For AlCo (CsCl type), the density of states near the Fermi level depends on the thickness of a film with (110) faces. The aim is a density of states near the Fermi level of 0.55 states/eV per atom, within 0.02 states/eV per atom. We calculate it with PBE in GPAW. Calculations are available only at the following settings: 4, 8.1, 12.1 and 16.1 Å.

The first setting is 16.1 Å. It gives 0.49 states/eV per atom. The value from the first run is too low. That run used the outermost setting, so nothing lies further in that direction. We therefore turn to 8.1 Å, and obtain 0.74 states/eV per atom. Between 8.1 Å and 16.1 Å the value must pass the target. The setting 12.1 Å lies in that interval. It gives 0.55 states/eV per atom. This lies within the tolerance of the target, so the search ends.